The task is to find, among 12 crystals of space group P2/c, one with a volume per atom of 11.516 Å³ within 0.060 Å³. Candidates are calculated one by one with PBE in the unnamed plane-wave code.

Known values of the mean atomic mass for all candidates:

```
candidate  mean atomic mass (u)
Ni3Cu3Ir2                  93.9
KSbSe2                     79.7
LuTaO4                     70.0
ZrSiO4                     30.6
MnMoO4                     35.8
TaInO4                     60.0
ZrGeO4                     38.0
ScNbO4                     33.6
Fe3NiPt                    84.3
DyTaO4                     67.9
ScAlIn2N4                  44.7
GdTaO4                     67.0
```

For crystals of space group P2/c, earlier results link a higher mean atomic mass to a larger volume per atom in most cases. The choice of the next candidate follows this trend. Starting with DyTaO4, the result is 12.686 Å³. To lower the result, a crystal with a lower mean atomic mass is taken: GdTaO4 (67.0 u). Its result is 12.938 Å³. This goes against the rule of thumb: the value for GdTaO4 lies further from the target. Other factors besides the mean atomic mass play a part. To lower the result, a crystal with a lower mean atomic mass is taken: ScAlIn2N4 (44.7 u). Its result is 11.528 Å³. This is the crystal that was looked for, and the search stops here.